**Finding the biaxial strain in the (001) plane that gives NaMgSb (P4/nmm) the wanted maximum zone-centre phonon frequency without LO shift**

The target was a maximum zone-centre phonon frequency without LO shift of 284 cm⁻¹ for NaMgSb (P4/nmm), with a tolerance of 1 cm⁻¹, and the setting to find was the biaxial strain in the (001) plane. All runs used PBE in VASP 6.6.1. The set of settings open to calculation was -3.6, -2.4, -1.2 and 0 %, and nothing else.

I started at 0 %, which gave 274 cm⁻¹. The result from the first run, made at an end setting, was too low. Because no setting existed past that end, the search could only continue in one direction, and -1.2 % gave 279 cm⁻¹. From a linear estimate based on the last two runs, the target lay at about -2.4 %. I used -2.4 %, the nearest setting available, and got 284 cm⁻¹. With that run inside the tolerance, the search was complete after three runs.